The aim is to find the biaxial strain in the plane normal to [001] at which SnTe (rock salt) has a volume per atom of 33.18 Å³, within 0.10 Å³. The volume per atom is calculated with PBE in the unnamed plane-wave code. The settings at which a run can be performed are -4.91, -4.18, -1.03, -0.9, 0, +0.51, +1.55 and +3.11 %, and no intermediate values are available.

The first run, at 0 %, gives 32.91 Å³. +3.11 % is chosen next because the value so far is too low and stretching a crystal usually gives it more volume. It gives 34.92 Å³. A straight line through the last two runs reaches the target at about +0.42 %. The nearest available setting is +0.51 %, which gives 33.24 Å³. That lies within the tolerance, so no further run is needed. Total: three runs.